**Finding the biaxial strain in the (100) plane that gives InCuTe2 (C2/m) a chosen strain normal to the plane**

For InCuTe2 (C2/m), the question is at which biaxial strain in the (100) plane the strain normal to the plane reaches 0.597 %, within 0.100 %. Calculations with PBE+D4 in CP2K 2026.2 answer it one run at a time. It helps to keep in mind that the calculations cover just -1, -0.5, +0.5 and +1 %, and nothing beyond these settings.

We begin at -1 %, which gives 1.195 %.

The value so far is too high. Since a crystal that is stretched in a plane usually gets thinner across it, the next setting to try is -0.5 %, on the side this points to. It gives 0.575 %. This result is within the tolerance, which brings the search to an end.